The aim of this search is to identify, among 12 crystals of three elements, one whose volume per atom equals 9.588 Å³ to within 1.000 Å³. Each candidate was calculated individually with Quantum ESPRESSO 7.5 at the PBE level. The mean atomic mass of each candidate is already known and is listed below.

| candidate | structure | mean atomic mass (u) |
|---|---|---|
| Al5InN6 | C2/m | 27.8 |
| TiNb2N3 | P-6m2 | 45.9 |
| In3I2Br | P-6m2 | 113.0 |
| Pb3SeS2 | C2/m | 127.4 |
| LiNbS3 | R3c | 39.2 |
| NiHgPb4 | I422 | 181.3 |
| PdPtSi2 | Pmc2_1 | 89.4 |
| TaNbO4 | P-42_1m | 56.3 |
| GeSb2S4 | I-4m2 | 63.5 |
| V2Au4O7 | P-3m1 | 77.1 |
| KTlI2 | P-3m1 | 124.3 |
| NiPtGe2 | Pmn2_1 | 99.8 |

Among crystals of three elements, a higher mean atomic mass has in earlier results mostly gone with a larger volume per atom. The selection of candidates was guided accordingly.

The calculation for GeSb2S4, the first candidate, gives 23.558 Å³. Since the result is too high, a candidate with a lower mean atomic mass was selected, namely Al5InN6 (27.8 u), which gives 9.288 Å³. The search thus ends with this crystal, whose value agrees with the target of 9.588 Å³ within the tolerance.